The question addressed here is at which biaxial strain in the (001) plane the band gap of Si3N4 (I-43d) reaches 3.898 eV, within 0.007 eV, and it is answered by PBEsol calculations in VASP. Calculations are available only at 0, +0.5, +1 and +1.5 %, so the answer can be given only in terms of these settings.

Starting at 0 %, the first run returns 3.945 eV. With the first run at one end of the range producing a value that was too high, only settings lying on one side were left to examine. Of these, +0.5 % came next, and the result was 3.896 eV. No further calculation is required, as this result already lies within the tolerance.